### Finding the biaxial strain in the (0001) plane at which Si7SnC8 (P3m1) reaches the wanted minimum direct gap

Using PBE in Quantum ESPRESSO 7.5, I looked for the biaxial strain in the (0001) plane that brings the minimum direct gap of Si7SnC8 (P3m1) to 2.066 eV, to within 0.030 eV. I should say that runs are possible at -1.6, -0.8, 0, +0.8 and +1.6 % and at nothing in between.

I started at 0 %, which gave 2.424 eV.

That is too high, and from one run alone it isn't clear which way to go, so the second run was at −1.6 %. It gave 2.063 eV. This result is close enough to 2.066 eV, so no further runs are needed. The search took two runs in total.